Using PBEsol in SIESTA, we search for the strain along [100] under uniaxial stress that brings the density of TaCo2Ru (P4/mmm) to 13.28 g/cm³, accepting any result within 0.01 g/cm³. We can run the calculation at -1.2, 0, +1.2 and +2.4 %, but not at settings between these values.

Our first calculation was done at 0 %. It gives 13.23 g/cm³. Our current value was too low. Physics helps here: stretching a crystal usually lowers its density. That fixes the side of the next setting, -1.2 %, and the run there gave 13.28 g/cm³. This lies close enough to the target value of 13.28 g/cm³, so no further runs are needed.